## On the biaxial strain in the (100) plane required for a target density in HfPt2TeSe3S2 (Cm)

The question addressed here is at which biaxial strain in the (100) plane the density of HfPt2TeSe3S2 (Cm) equals 7.79 g/cm³ to within 0.01 g/cm³. Calculations with PET-MAD-S 1.6 in UPET 0.3.1 are used to answer it. The available runs are restricted to the settings -2.4, -1.6, -0.8 and 0 %.

The first run, at 0 %, gives 7.58 g/cm³. As the current value is too low and stretching a crystal usually lowers its density, the search moves to −0.8 %. The result there is 7.70 g/cm³. The last two results, joined by a straight line, reach the target at roughly −1.40 %. At −1.6 %, the nearest available setting, the result is 7.79 g/cm³. This meets the target within the tolerance, and the search is concluded.